Which of the crystals of space group P-43m has the wanted estimated Vickers hardness

Task: pick out, from 12 crystals of space group P-43m, one with an estimated Vickers hardness of 20.6 GPa (within 0.7 GPa). The estimated Vickers hardness comes from PBEsol runs in Quantum ESPRESSO 7.5, one crystal per run. From earlier calculations we have the mean nearest-neighbour distance of all candidates. The table lists them.

```
candidate  mean nearest-neighbour distance (Å)
Al4SbP3                                   2.42
Al3BP4                                    2.16
B4SbP3                                    2.01
Si3SnC4                                   1.94
Al3BN4                                    1.74
GaAl3As4                                  2.46
Ga4SbAs3                                  2.49
Ga3AlN4                                   1.92
AlB3N4                                    1.64
GaIn3As4                                  2.54
In3BSb4                                   2.52
Ga4SbN3                                   2.10
```

Earlier results for crystals of space group P-43m show a pattern. Those with a larger mean nearest-neighbour distance mostly have a lower estimated Vickers hardness. This guides our choice.

We begin with Al3BP4. It gives 8.8 GPa. That is too low. So we pick a crystal with a smaller mean nearest-neighbour distance: Al3BN4, whose mean nearest-neighbour distance is 1.74 Å. It gives 21.9 GPa. Too high. The next candidate should have a larger mean nearest-neighbour distance. We take Si3SnC4 (1.94 Å), which gives 22.3 GPa. So Si3SnC4 moved us away from the target. The rule of thumb fails here, and the mean nearest-neighbour distance is not the whole story. The search goes on. A larger mean nearest-neighbour distance should bring the value down. So we try B4SbP3, at 2.01 Å. The result is 20.1 GPa. This crystal meets the target of 20.6 GPa. The search is complete.